At which strain along [0001] under uniaxial stress does Al2GaSb3 (P3m1) reach a maximum zone-centre phonon frequency without LO shift of 311.62 cm⁻¹, within 1.00 cm⁻¹? I worked this out with PET-OMAD-S calculations in UPET. Only -2.4, -1.2, 0, +1.2 and +2.4 % are available as settings for these runs.

Starting at 0 %, the calculation gave 321.59 cm⁻¹. The value was above the target, so I added a run at +1.2 % to see the direction. That gave 315.32 cm⁻¹. The last two runs, joined by a straight line, point to roughly +1.9 %. I used +2.4 %, the closest available, and it gave 309.48 cm⁻¹. Neither of the adjacent settings +1.2 % and +2.4 % gets within the tolerance, although 311.62 cm⁻¹ lies between what they give. The best of them is +2.4 %, with 309.48 cm⁻¹. By linear interpolation the target would be reached at about +2.0 %, which is not one of the available settings.